At which biaxial strain in the (0001) plane does the density of GaN (wurtzite) reach 6.261 g/cm³, within 0.010 g/cm³? We answered this with calculations using LDA in SIESTA 5.4.2. Calculations are available only at -2.25, -1.5, -0.75 and 0 %, so the answer is limited to these settings.

At 0 %, the starting point, the result is 6.226 g/cm³.

It is known that stretching a crystal usually lowers its density. As the value so far is too low, the search turned to -0.75 %, where the result was 6.298 g/cm³.

The search ends without a match. The settings -0.75 % and 0 % are neighbours, and the target of 6.261 g/cm³ falls between their results, yet both miss the tolerance. The closest result, 6.226 g/cm³, comes from 0 %. Interpolating linearly between the two suggests about -0.36 %.